Which of 14 crystals that contain germanium has a minimum direct gap of 1.2 eV within 0.1 eV? Minimum direct gap is calculated one candidate at a time with PBEsol in GPAW 26.7.0. Earlier calculations give the mean nearest-neighbour distance of each candidate:

```
candidate	mean nearest-neighbour distance (Å)
Si6GeC5 (R3)	1.941
GeC (P3m1)	1.981
MgZnGe2O6 (R3)	1.909
GeSnSeS (Pmc2_1)	2.512
Si3GeC4 (Cm)	1.896
GeO2 (P4_32_12)	1.770
Si5Ge6Sn (Pmm2)	2.420
Ga2GeS (I-42d)	2.428
ZnGe2SnO7 (C2)	1.816
CaGaGeH (P3m1)	2.103
SiGe5Sn3C9 (P31m)	1.984
ZrHfTiGeO8 (I-4)	1.874
BaGeCO (P3m1)	2.083
Cd4GeS6 (Cc)	2.381
```

Earlier results for crystals that contain germanium show that a larger mean nearest-neighbour distance mostly goes with a smaller minimum direct gap. This guides the choice of candidates.

Candidate 1 is GeSnSeS, with a minimum direct gap of 0.8 eV. Below the target, so a smaller mean nearest-neighbour distance is tried next. Ga2GeS, at 2.428 Å, gives 0.6 eV. Contrary to the rule of thumb, Ga2GeS moved the result away from the target. Something besides mean nearest-neighbour distance matters here. The search goes on. Since the target is undershot, the next candidate is Cd4GeS6, whose mean nearest-neighbour distance is smaller at 2.381 Å, and it returns 1.3 eV. Match found after three runs: this crystal meets 1.2 eV within tolerance.